### Lattice parameter a of Ta3V3GaGe (R3) as a function of pressure

Aim: to find the pressure at which the lattice parameter a of Ta3V3GaGe (R3) reaches 6.8027 Å, within 0.0100 Å. Method: PBEsol calculations in VASP 6.6.1. No setting other than 0, 5, 10 and 20 GPa can be used in the runs.

Run 1, at 5 GPa, gives 6.9597 Å.

The current result is too high. It is known that pressure usually shortens the lattice parameters, so the search moves to 20 GPa, where the value is 6.8089 Å.

That lies within the tolerance, and no further runs are needed.